Aim of this experiment: find, among 13 crystals that contain iron, one with a longitudinal speed of sound of 4.6 km/s (tolerance 0.1 km/s). Method: MACE-MPA-0 in MACE, one candidate after the other. The following table gives, for each candidate, the mean nearest-neighbour distance as found in earlier calculations.

```
candidate      structure  mean nearest-neighbour distance (Å)
Ti2MnAl2FePt2      P-4m2                                 2.61
FeCoPt6           I4/mmm                                 2.76
Fe3Co2Ni            P2/m                                 2.47
Fe3Co2Pt7          P-4m2                                 2.69
NaLiFe4O6          P-3m1                                 2.11
FeCo2Ni4Cu          Pmm2                                 2.49
CrFeNiPt            Pmm2                                 2.52
Fe3Co4Pd5           Pmmm                                 2.61
FeAu4               R-3m                                 2.79
MnFeNi5Pt           Imma                                 2.51
Fe3Pd4Pt          P4/mmm                                 2.72
Ti2MnAl2FeCu2      P-4m2                                 2.57
Fe4Pt             I4/mmm                                 2.52
```

Among crystals that contain iron, a larger mean nearest-neighbour distance mostly goes with a lower longitudinal speed of sound, as earlier results show. We use this to choose which candidate to calculate. We start with Fe3Pd4Pt and obtain a longitudinal speed of sound of 5.0 km/s. Too high. The next candidate should have a larger mean nearest-neighbour distance, so we take FeAu4, whose mean nearest-neighbour distance is 2.79 Å. Result: 3.0 km/s. A straight line through the two latest points gives a mean nearest-neighbour distance of about 2.73 Å. The nearest candidate left is FeCoPt6 (2.76 Å), which gives 4.6 km/s. That meets the target of 4.6 km/s, so the search stops with this crystal.